## Selecting from crystals of space group P3m1 by minimum optical phonon frequency

Using r2SCAN in the unnamed code, we calculate the minimum optical phonon frequency of 14 crystals of space group P3m1 one at a time until one reaches 127 cm⁻¹, within 6 cm⁻¹.

Earlier calculations provide the bulk modulus for each of the candidates, which we collect in the table below.

```
candidate	bulk modulus (GPa)
Al3CuAg	104.1
Si5Sn	82.6
ZnCdHgTe3	42.6
AlGa5SbP5	79.7
MgZn2Se3	59.0
TaVMoP3	204.5
Zn3CdTe3Se	48.6
MgSiN2	163.6
MgGeN2	144.2
TaWN	319.2
Cd4TeSe3	47.9
Cu2AgRu	173.4
Al3PN2	138.3
Al3Ga3SbAs5	70.2
```

Within crystals of space group P3m1, those with a higher bulk modulus have in earlier results mostly shown a higher minimum optical phonon frequency, so the bulk modulus serves as a guide when choosing among the candidates. The first candidate is Si5Sn, whose minimum optical phonon frequency comes out at 72 cm⁻¹. The result is too low, so we pick MgSiN2, which has a higher bulk modulus of 163.6 GPa. Its calculation gives 219 cm⁻¹. Taking the last two results as points on a straight line places the target at a bulk modulus near 112.9 GPa. With 104.1 GPa, Al3CuAg is the nearest remaining candidate. It gives 96 cm⁻¹. A straight line through the last two results puts the target at a bulk modulus of about 119.1 GPa. Of the candidates left, Al3PN2 comes nearest with 138.3 GPa, and it gives 129 cm⁻¹. We have therefore found the crystal in question and can stop here.